Screening crystals that contain indium for a target minimum optical phonon frequency

Among 9 crystals that contain indium, one with a minimum optical phonon frequency of 55.85 cm⁻¹ (tolerance 3.00 cm⁻¹) is sought. The minimum optical phonon frequency is calculated candidate by candidate using PBEsol in VASP.

Earlier calculations give the following bulk modulus for the candidates:

| candidate | bulk modulus (GPa) |
|---|---|
| TiIn (P4/mmm) | 109.12 |
| Al2InBiP2 (Cm) | 63.39 |
| GaIn3N4 (P-43m) | 145.57 |
| RbInTe2 (I4/mcm) | 17.91 |
| AlIn3 (Cu3Au type) | 48.83 |
| YInAu2 (Heusler) | 106.57 |
| AlInAsP (Pmm2) | 69.81 |
| NaIn3Sb2Te2 (P-4m2) | 30.49 |
| NaInO (P4/mmm) | 52.46 |

Candidates are picked using a trend seen in earlier results for crystals that contain indium, where a higher bulk modulus mostly goes with a higher minimum optical phonon frequency.

1. First, RbInTe2 is calculated: 42.82 cm⁻¹.
2. Too low, so AlIn3 is chosen next for its higher bulk modulus of 48.83 GPa. Its result is 55.02 cm⁻¹.

The search is complete after two runs, as this is the crystal sought.